# Search over biaxial strain in the (001) plane for a set density in PtIrTe2S2 (Cm)

Question: which biaxial strain in the (001) plane brings the density of PtIrTe2S2 (Cm) to 9.85 g/cm³, within 0.01 g/cm³? Method: PBE+D3(BJ) in VASP. No setting other than -0.75, 0, +0.75 and +1.5 % is open for a run.

The search starts at 0 %. The result there is 9.78 g/cm³. The last result was too low. The choice of the next setting follows from the fact that stretching a crystal usually lowers its density. That setting is -0.75 %. It yields 9.86 g/cm³. This lies close enough to the target of 9.85 g/cm³. The search stops after two runs. Interpolation between the runs puts an exact value of 9.85 g/cm³ at about -0.656 %.